This part of the report searches 12 films with (110) faces for one with an ionisation energy of 7.90 eV, within 0.10 eV, and the ionisation energy of each candidate is calculated in turn with PBE in CP2K. The geometries were not relaxed as part of these calculations, but had been relaxed beforehand with PBEsol. From earlier calculations, the band gap is available for every candidate, as shown in the following table.

```
candidate	crystal structure	film	band gap (eV)
Zn2GeO4(110)	I-42d	12.6 Å	2.060
NbBO4(110)	I4_1/amd	4.4 Å	2.447
V2Cd2O7(110)	C2/m	5.4 Å	2.622
Ta2O5(110)	Cmmm	7.3 Å	2.752
ReMoTe2S2(110)	Imm2	10.0 Å	0.183
Ti2N2O(110)	Cmc2_1	15.4 Å	2.056
KInS2(110)	I-42d	5.1 Å	2.775
TiSnSe4(110)	Imma	10.4 Å	0.485
SnSiO4(110)	C222_1	15.3 Å	2.610
Al5P3N2(110)	–	10 Å, N at the surface	0.217
HfSiO4(110)	I4_1/amd	9.3 Å	4.461
GaAlP2(110)	I-42d	5.8 Å	0.469
```

For films with (110) faces, earlier results indicate that a larger band gap usually goes together with a higher ionisation energy. This helped in deciding which candidate to try.

The search begins with SnSiO4(110), for which the calculation gives 8.52 eV. This is too high, so the next candidate should have a smaller band gap: Ti2N2O(110), with a band gap of 2.056 eV, which gives 4.62 eV. According to a straight line through the last two results, a band gap of about 2.522 eV should meet the target. The closest of the remaining crystals is NbBO4(110), with 2.447 eV, which gives 7.89 eV. This is close enough to the target of 7.90 eV, so this crystal is the one that was sought, found after three runs.